WSeS (single layer): solving for the biaxial strain in its plane at a wanted band gap

For WSeS (single layer), I searched for the biaxial strain in its plane that gives a band gap of 2.08 eV within 0.02 eV, using GFN1-xTB in tblite. There are no runs outside -1, -0.5, 0, +0.5 and +1 %, so intermediate settings cannot be checked.

Starting at −0.5 % gives 2.21 eV.
The value is above target. To find the direction, a second run at +0.5 % gives 2.05 eV.
Between −0.5 % and +0.5 % the value crosses the target, so 0 % comes next. It gives 2.13 eV.
Between 0 % and +0.5 % there is no other available setting, and the target, 2.08 eV, lies between their results without either one being within the tolerance. +0.5 % comes closest with 2.05 eV. Interpolating linearly gives roughly +0.31 % for the target.